# FeCo6 (R-3m): finding the biaxial strain in the (0001) plane that gives the wanted density

The task: find the biaxial strain in the (0001) plane at which FeCo6 (R-3m) has a density of 9.134 g/cm³, within 0.010 g/cm³. We use PBEsol in the unnamed code for each run. Pick from -0.75, 0, +0.75 and +1.5 %. Those are the only settings we can run.

The first run, at 0 %, gives 9.233 g/cm³.

With the value too high, we look to what we know: stretching a crystal usually lowers its density. This points to +0.75 %, which gives 9.133 g/cm³.

That falls within the tolerance. We are done after two runs.

Between the runs, interpolation gives about +0.742 % for exactly 9.134 g/cm³.